Which of 12 crystals that contain lutetium has an effective hole mass of 0.788 mₑ, within 0.050 mₑ? I calculated the effective hole mass with PBEsol in the unnamed plane-wave code, one candidate at a time. The table below lists the band gap for every candidate, taken from earlier calculations.

```
candidate            band gap (eV)
Lu4Y2O9 (R3)                  4.07
Lu3GaO6 (R-3)                 3.74
Lu6AlGaO12 (R-3)              3.92
LaLu3Al4O12 (Im-3m)           3.13
GdLu4Y3O12 (Pm)               3.04
LuScNb2O8 (I-4m2)             3.59
LaLuAl2O6 (P4/nbm)            3.43
Lu2S3 (R-3c)                  2.27
LuYSc2O6 (Imm2)               3.39
Ba3Lu2O6 (I4/mmm)             2.40
Lu4ScAl2GaO12 (R3)            3.61
KLuTe2 (I4/mcm)               1.51
```

To pick the next candidate, I leaned on a pattern seen in earlier results for crystals that contain lutetium: where the band gap is larger, the effective hole mass is mostly larger as well. I began with LaLuAl2O6 and got 1.127 mₑ. Since the value is too high, I chose GdLu4Y3O12, with a band gap of 3.04 eV, which is smaller. The result is 0.967 mₑ. The linear estimate from the last two results is a band gap of about 2.60 eV. Ba3Lu2O6, with 2.40 eV, is nearest among those left and gives 1.700 mₑ. Against the rule of thumb, the result for Ba3Lu2O6 drifted away from the target. The band gap alone does not decide, and I went on. Since the value is too high, I chose KLuTe2, with a band gap of 1.51 eV, which is smaller. The result is 0.801 mₑ. With this, the search is over: this crystal is the one I was after.